**Finding the share of Ge replaced by Si that gives Ge3Sn3N8 (Imm2) a target maximum zone-centre vibration frequency**

I searched for the share of Ge replaced by Si at which the maximum zone-centre vibration frequency of Ge3Sn3N8 (Imm2) comes to 870.31 cm⁻¹, with a tolerance of 4.00 cm⁻¹, running PBEsol in the unnamed code. Runs are only possible at 0, 33.3, 66.7 and 100 %, so I'll stick to those.

I started at 66.7 % and got 861.99 cm⁻¹. That is too low, and one run doesn't tell me which way to go, so I made a second run at 100 %. It gives 880.89 cm⁻¹. Neither 66.7 % nor 100 % is within the tolerance, although 870.31 cm⁻¹ lies between their results and there is no setting in between. 66.7 % is the closest, giving 861.99 cm⁻¹. Linear interpolation gives about 81 % for the target.